### Biaxial strain in the (0001) plane needed to reach a target density in Ga2S3 (R-3c)

Using PBE in GPAW, we determine at which biaxial strain in the (0001) plane the density of Ga2S3 (R-3c) comes to 4.01 g/cm³, within 0.01 g/cm³. Calculations are available only at the following settings: 0, +1.2, +2.4 and +3.6 %.

We begin at 0 %, where the calculation gives 4.16 g/cm³. The value so far is too high. Since stretching a crystal usually lowers its density, the next setting to try is +2.4 %, which gives 4.03 g/cm³. Going on in the same direction, the next calculation is at +3.6 %. It gives 3.97 g/cm³. The target of 4.01 g/cm³ lies between the results for +2.4 % and +3.6 %, which are neighbouring settings, but neither result is within the tolerance. The closer of the two is +2.4 %, at 4.03 g/cm³. A straight line between the two results reaches the target at about +2.8 %.